## Identifying a crystal with a specified volume per atom among crystals that contain nitrogen

Among 8 crystals that contain nitrogen, one with a volume per atom of 14.0 Å³ within 0.6 Å³ is sought. Each candidate is calculated separately using PBE in VASP.

Each candidate is listed below with its known mean atomic mass.

| candidate | structure | mean atomic mass (u) |
|---|---|---|
| MgIn2N2 | R-3m | 56.4 |
| Mn3AlN | Cmmm | 41.2 |
| Y3N | Fm-3m | 70.2 |
| C7N | Fm-3m | 12.3 |
| Al3InN4 | I-42m | 31.5 |
| Li3Ge4N | P3m1 | 40.7 |
| Cs2BN2 | P4/mmm | 60.9 |
| MoN2 | P4/mbm | 41.3 |

The choice was guided by earlier results for crystals that contain nitrogen, in which a higher mean atomic mass mostly comes with a larger volume per atom.

The search begins with MoN2, which gives 8.6 Å³. The value is below the target, and Cs2BN2, with a higher mean atomic mass of 60.9 u, is tried next. It gives 34.4 Å³. Since the value is too high, the next candidate should have a lower mean atomic mass. MgIn2N2 (56.4 u) is chosen and gives 15.0 Å³. Based on the results and the rule used to guide the search, the crystal sought should have a mean atomic mass between 41.3 u and 56.4 u. None of the remaining candidates falls within these limits, so the search was stopped. The nearest value came from MgIn2N2 (15.0 Å³).